Task: among 9 crystals that contain silicon, identify one whose band gap is 1.0 eV to within 0.2 eV. The band gap is obtained with r2SCAN calculations in VASP, one crystal at a time.

For reference, earlier calculations provide the mean nearest-neighbour distance of every candidate:

```
candidate              mean nearest-neighbour distance (Å)
Si4Ge2SnC (Pm)                                        2.19
ZrHfV2Si4 (Pmm2)                                      2.53
TaIrSi (half-Heusler)                                 2.56
WSi2GeO8 (Pmmm)                                       1.82
CaLi2SiO4 (I-42m)                                     1.81
La2AlSi (Amm2)                                        2.89
HfSiO4 (I4_1/amd)                                     1.70
Si3Sn2O10 (Imm2)                                      1.68
Sr3SiO (Imma)                                         2.67
```

Earlier results for crystals that contain silicon show that those with a larger mean nearest-neighbour distance mostly have a smaller band gap. This guides the choice. The first candidate is Sr3SiO. Its band gap comes out at 0.4 eV. The value is too low. Moving to a smaller mean nearest-neighbour distance, TaIrSi (2.56 Å) gives 1.0 eV. That matches the target within the tolerance, and the search is complete after two runs.